Tuning the band gap of BaF2 (fluorite) by pressure

I wanted to know at which pressure the band gap of BaF2 (fluorite) reaches 7.09 eV, within 0.03 eV. I answered this with calculations using LAK in VASP 6.6.1. My runs can be set up at 0, 2.5, 5, 7.5 and 10 GPa and nowhere else.

A first calculation at 0 GPa gives 6.94 eV.

My first run used a setting at one end of the range, and its value came out too low. That leaves only the settings on one side, so I ran 2.5 GPa next. It gives 7.10 eV. The result meets the target of 7.09 eV within the tolerance, so the search ends after two runs.